The task is to find the shear strain between [0001] and [11-20] at which the mean nearest-neighbour distance of AuSn (NiAs type) reaches 2.838 Å, within 0.001 Å. Calculations with r2SCAN in the unnamed plane-wave code answer it. Only 0, +1.5, +3 and +4.5 % can be used. Other settings are not available for runs.

The opening run uses +3 %. It yields 2.823 Å. Too low so far. To find the direction, the next run is at +4.5 %. The result is 2.816 Å. The last two runs suggest, on a straight line, a setting of about -0.2 %. The nearest available one is 0 %. At 0 %, the value is 2.838 Å. That is close enough to 2.838 Å. No further runs are needed.